Finding the biaxial strain in the (010) plane that gives W3MoS8 (Pmm2) the wanted minimum direct gap

The goal is a minimum direct gap of 1.31 eV, within 0.01 eV, for W3MoS8 (Pmm2). The setting to adjust is the biaxial strain in the (010) plane, and each run uses PBE+D3(BJ) in VASP. You may choose from -1.5, -1, -0.5 and 0 %, and no other settings are possible.

We start at 0 % and obtain 1.43 eV. Since the starting setting was an extreme one and its result came out too high, the search can only move in one direction. Trying -0.5 % gives 1.39 eV. The last two runs, joined by a straight line, point to about -1.50 %. At -1.5 %, the nearest setting available, the result is 1.31 eV. The target of 1.31 eV is now met within the tolerance, and the search is complete.